The question is at which biaxial strain in the (0001) plane the density of SiC (P3m1) reaches 3.184 g/cm³, within 0.008 g/cm³. I answer it with PBEsol calculations in VASP. My calculations are restricted to the settings -1.5, -0.75, 0, +0.75 and +1.5 %, so I cannot evaluate any value in between.

At 0 %, the first calculation yields 3.096 g/cm³. So far the value is too low. It is known that stretching a crystal usually lowers its density. I therefore choose −1.5 % as the next setting and obtain 3.180 g/cm³. That meets the target of 3.184 g/cm³ within the tolerance, and the search ends after two runs.